### CuH (wurtzite): setting the effective electron mass by changing the biaxial strain in the (0001) plane

For CuH (wurtzite), the biaxial strain in the (0001) plane is changed until the effective electron mass is 0.443 mₑ, within 0.010 mₑ. All runs are done with PBEsol in VASP. Only the values -1.2, 0, +1.2 and +2.4 % can be sampled in the calculations.

The search begins at +2.4 %, which gives 0.160 mₑ. Run one used the outermost setting, and the value came out too low. The remaining settings are all on one side. The search moved to 0 %. This run gave 0.438 mₑ. This is within the tolerance of the target. The search ends here.